The target is a band gap of 1.314 eV, within 0.100 eV, among 11 crystals that contain aluminium. Each candidate's band gap is calculated in turn with WC in SIESTA. Structure relaxation was done earlier, with PBE. The candidates and their known mean atomic masses are as follows.

```
candidate   structure  mean atomic mass (u)
AlAsO4         P3_121                 27.65
Al2GaPN2         P2_1                 30.45
Ta3AlC2      P6_3/mmc                 98.98
Al2Ga3P5        I-4m2                 41.80
Al2CoCuRu2       Cmmm                 63.10
Al2Ga3InN6       P3m1                 38.50
Al6GaAs6P        Imm2                 50.87
Mn6AlGaC2      P4/mmm                 45.04
Al12Ag3Au       Im-3m                 52.77
Al2BAsN4           Pm                 24.47
AlInCo4Ru2       R-3m                 72.46
```

Among crystals that contain aluminium, a higher mean atomic mass has mostly gone with a smaller band gap in earlier results. That guided the choice here.

1. The search begins with AlInCo4Ru2, whose band gap is 0.000 eV.
2. Too low. I moved to a lower mean atomic mass with Al6GaAs6P (50.87 u), which gives 1.345 eV.

So this crystal is the one that was wanted, and no further candidates need to be checked.